At which thickness of a film with (110) faces does the work function of Cu (fcc) come to 4.348 eV, within 0.002 eV? This is determined with PBE+D3(BJ) in VASP 6.6.1. Relaxation of the structures had been carried out beforehand with PBEsol. Calculations are available for 3.8, 8.8, 13.9 and 18.9 Å only.

Starting at 18.9 Å, a value of 4.334 eV is obtained.

The first run was made at the extreme setting and gave a value that is too low, so only settings on one side remain. The next run, at 8.8 Å, gives 4.349 eV. The target is thus met within the tolerance after two runs.